The task is to find the biaxial strain in the (001) plane at which Ti5NbN6 (C2/m) has an in-plane stress of 8.336 GPa, to within 2.000 GPa. The calculations use PBEsol in the unnamed plane-wave code. Our choice is restricted to -3, -1.5, +1.5 and +3 %, because these are the only settings at which a run can be done.

At +3 %, the starting point, the result is 16.781 GPa.
The current value is too high, and since more stretching needs more tensile stress, we choose +1.5 % for the next run. It yields 8.972 GPa.
Since this lies within the tolerance, we stop here.